Target effective hole mass among crystals that contain silicon

We want to find, among 13 crystals that contain silicon, one with an effective hole mass of 3.45 mₑ, give or take 0.20 mₑ. Candidates are calculated one after another with PBE in CP2K 2026.2.

Earlier calculations give the following band gaps for the candidates.

\begin{tabular}{lr}
\hline
candidate & band gap (eV) \\
\hline
SiCO4 (I-4) & 7.818 \\
SiSn3O8 (R-3) & 0.631 \\
TiSi2CO8 (P3) & 3.572 \\
SiSnC2 (P3m1) & 1.345 \\
Mg2Zn2Si4P5N3 (P1) & 1.110 \\
AlCuSi2O6 (C2/c) & 2.548 \\
Ti5SiN8 (R-3m) & 0.339 \\
Si6GeC7 (R3m) & 1.899 \\
In2SiGeO7 (Pm) & 1.582 \\
Si2GePb3C6 (P31m) & 0.976 \\
SiSn2CO8 (C2) & 2.389 \\
Y3Si6N11 (P4bm) & 3.068 \\
TiSiSN2 (Cm) & 1.252 \\
\hline
\end{tabular}

Earlier results for crystals that contain silicon show that those with a larger band gap mostly have a larger effective hole mass, which guides the choice.

A first calculation, for SiSnC2, yields an effective hole mass of 0.50 mₑ. This is below the target, so we move to a crystal with a larger band gap, namely TiSi2CO8 (3.572 eV), which gives 1.90 mₑ. The value falls short of the target, which points to a larger band gap. The next candidate is SiCO4, with 7.818 eV, giving 3.55 mₑ. This is the crystal in question, found after three runs.